# Adjusting pressure to reach a target mean nearest-neighbour distance for Au2Bi (P6_3/mmc)

At which pressure does the mean nearest-neighbour distance of Au2Bi (P6_3/mmc) reach 2.864 Å, within 0.001 Å? I answer this with PBEsol calculations in VASP. In this workflow I am limited to the settings 0, 0.5, 1 and 1.5 GPa.

The first run, at 0 GPa, gives 2.870 Å. At this point the result was too high. It is known that pressure usually brings the atoms closer together, so the next run used 1 GPa and gave 2.864 Å. This result is close enough to the target of 2.864 Å, and I end the search after two runs.